We search 15 crystals that contain tungsten for a formation energy of -0.7097 eV/atom, within 0.0400 eV/atom, calculating one candidate after another with rev-vdW-DF2 in Quantum ESPRESSO. Listed below is the known mean atomic mass for each of the candidates.

| candidate | structure | mean atomic mass (u) |
|---|---|---|
| WS2 | R3m | 82.7 |
| Ta2W2Te7S | Cm | 137.9 |
| WMo3Se8 | Pmm2 | 92.0 |
| W3MoTe3S5 | Pm | 99.2 |
| WSnSe4 | Pmn2_1 | 103.1 |
| Ti3WTe6Se2 | P3m1 | 104.2 |
| WMoTe3Se | Pmm2 | 123.6 |
| TaWTe2S2 | Cm | 114.0 |
| W2Mo2Te7S | Cm | 123.7 |
| NbW3S8 | Pmm2 | 75.1 |
| W4Te7Se | Pm | 142.3 |
| WMo3Te6Se2 | Pmm2 | 116.3 |
| PtWSnTe6 | P3m1 | 140.4 |
| WS2 | R-3m | 82.7 |
| Nb2WMoSe8 | Pmm2 | 91.4 |

Earlier results for crystals that contain tungsten show that those with a higher mean atomic mass mostly have a higher formation energy. We use this to choose the next candidate.

First up is W2Mo2Te7S, which gives -0.2119 eV/atom. Too high, which points to a lower mean atomic mass. WMo3Se8, at 92.0 u, gives -0.6516 eV/atom. A linear estimate through the last two points suggests a mean atomic mass near 87.8 u. Nb2WMoSe8, with 91.4 u, is the nearest candidate left, and it gives -0.7353 eV/atom. So this crystal is the one we were looking for.